From a set of 12 crystals that contain gallium, a crystal with an effective hole mass of 0.284 mₑ, allowing a deviation of 0.020 mₑ, is to be found. Each candidate is calculated individually in CP2K at the LDA level. Earlier calculations provide the band gap for each candidate. These values are collected below.

\begin{tabular}{lr}
\hline
candidate & band gap (eV) \\
\hline
AlGa3P4 (Cm) & 1.354 \\
Al3GaSb2As2 (Pm) & 0.378 \\
GaAlN2 (P-4m2) & 3.034 \\
GaCuTeS (Cc) & 0.534 \\
Ga2InBiO6 (P-3m1) & 0.829 \\
AlGa2As2P (P3m1) & 1.046 \\
Sc3Ga2InN6 (C2) & 1.562 \\
GaInSe2 (P-3m1) & 0.341 \\
Al2Ga4As3P3 (P-4m2) & 1.184 \\
GaIn2BN4 (Pm) & 0.810 \\
AlGa4N5 (I-4m2) & 2.235 \\
AlGaIn2P4 (Pm) & 0.897 \\
\hline
\end{tabular}

Among crystals that contain gallium, earlier results show that the effective hole mass is mostly larger where the band gap is larger. The candidates are chosen with this in mind.

1. The search starts with GaAlN2, which gives 0.528 mₑ.
2. This result is above the target, so a crystal with a smaller band gap is taken next: AlGa4N5, whose band gap is 2.235 eV. It gives 0.442 mₑ.
3. A linear estimate from the last two results places the target near a band gap of 0.767 eV. The closest remaining candidate is GaIn2BN4, at 0.810 eV, which yields 0.300 mₑ.

The search ends here, since this crystal reaches the target of 0.284 mₑ within the tolerance after three runs.